### Crystals of four elements: a search by effective hole mass

Using PBE in VASP, I calculate the effective hole mass of 10 crystals of four elements one by one until one comes to 0.95 mₑ, within 0.07 mₑ.

Earlier calculations give the minimum direct gap for each candidate, as listed here.

```
candidate    structure  minimum direct gap (eV)
Zr2HfGe2O10       R-3m                     2.02
VBi2AsO8           I-4                     2.43
CaGa2Si2O8       P-3c1                     3.84
AlGa2SbP2        I-4m2                     0.44
ScPb2BiO6         Imm2                     1.53
BaLaScO4          I4mm                     3.14
Be4CdTeS4          R3m                     1.24
CdPb4Te4Se         R3m                     0.85
HfTi2Ni3Sn3       Imm2                     0.59
MgTaNbO6        P4_2nm                     2.49
```

Earlier results for crystals of four elements show that those with a larger minimum direct gap mostly have a larger effective hole mass. I use this to choose the next candidate.

The first candidate is Be4CdTeS4, and its effective hole mass comes out as 0.35 mₑ. Too low. The next candidate should have a larger minimum direct gap, so I pick Zr2HfGe2O10 (2.02 eV), which gives 1.07 mₑ. I draw a straight line through the last two points and read off a minimum direct gap of about 1.89 eV. Among those left, ScPb2BiO6 (1.53 eV) is nearest, and I get 0.95 mₑ. ScPb2BiO6 meets the target with 0.95 mₑ, after three runs.